The task is to find a crystal with an ionisation energy of 4.4 eV, within 0.1 eV, among 13 films with (10-10) faces. Each candidate is calculated separately with PBEsol in VASP 6.6.1. Earlier calculations give the band gap of every candidate. These values are collected in the following table.

\begin{tabular}{lrrr}
\hline
candidate & crystal structure & film & band gap (eV) \\
\hline
ZnBe3Cd2Te3Se3(10-10) & P31m & 18.3 Å & 1.5 \\
Zn2TeSe(10-10) & – & 7 Å, Se at the surface & 1.8 \\
ScGa2N3(10-10) & – & 8 Å, Sc at the surface & 1.5 \\
Sn(10-10) & P6\_3/mmc & 12.0 Å, H-capped & 0.2 \\
Li3N(10-10) & P6/mmm & 9.4 Å & 0.9 \\
Zn3Se2O(10-10) & – & 10 Å, O at the surface & 1.0 \\
InP(10-10) & wurtzite & 14.4 Å & 0.9 \\
AlIn3N4(10-10) & – & 12 Å, Al at the surface & 0.5 \\
Cd3Hg3TeSe2S3(10-10) & P31m & 19.3 Å & 0.4 \\
MgSn2Br6(10-10) & P-31m & 12.3 Å & 2.0 \\
Li6SbAs(10-10) & R-3m & 3.9 Å & 0.3 \\
YF3(10-10) & P-3m1 & 13.6 Å & 7.2 \\
Ce2ZrO6(10-10) & P-3m1 & 6.5 Å & 2.0 \\
\hline
\end{tabular}

The choice is guided by a trend seen in earlier results for films with (10-10) faces. In these, the ionisation energy is mostly higher where the band gap is larger.

1. The first candidate is Ce2ZrO6(10-10). Its ionisation energy comes out as 5.7 eV.
2. Since the value is too high, the next candidate should have a smaller band gap. For AlIn3N4(10-10) (0.5 eV), the result is 5.3 eV.
3. Too high a result points to a crystal with a smaller band gap. The choice is Sn(10-10), with 0.2 eV. It yields 4.4 eV.

This meets the target of 4.4 eV within the tolerance. The crystal sought has been found after three runs.